### Finding a crystal with a target elastic constant C11 among crystals that contain gallium

This section identifies a crystal among 11 crystals that contain gallium whose elastic constant C11 equals 57.1 GPa within 10.0 GPa. Each candidate is calculated in turn with SevenNet-0+D3(BJ) in SevenNet 0.13.0.

Earlier calculations give the following values of formation energy for the candidates.

| candidate | formation energy (eV/atom) |
|---|---|
| GaInTe2 (P-6m2) | −0.2861 |
| Ga3InS4 (P3m1) | −0.6753 |
| AlGaCu2O4 (P-3m1) | −1.7461 |
| Y2AlGaO6 (R3) | −3.1066 |
| Ga2InBiO6 (P-3m1) | −1.6826 |
| Al2GaInO6 (P-6m2) | −2.1141 |
| AlGaIn2O6 (R-3) | −2.0198 |
| Sc2GaInO6 (P-6m2) | −2.6519 |
| Ga4TeSeS2 (R3m) | −0.5443 |
| ScAl2GaO6 (R3) | −2.9383 |
| GaTlBi2O6 (P-6m2) | −1.2734 |

The choice of candidates follows a trend seen in earlier results for crystals that contain gallium. In these, a higher formation energy usually comes with a lower elastic constant C11.

1. ScAl2GaO6 comes first, with a calculated elastic constant C11 of 371.3 GPa.
2. The result lies above the target, which points to GaInTe2 with its higher formation energy of −0.2861 eV/atom. It yields 51.6 GPa.

This makes it the crystal sought, and the search stops here.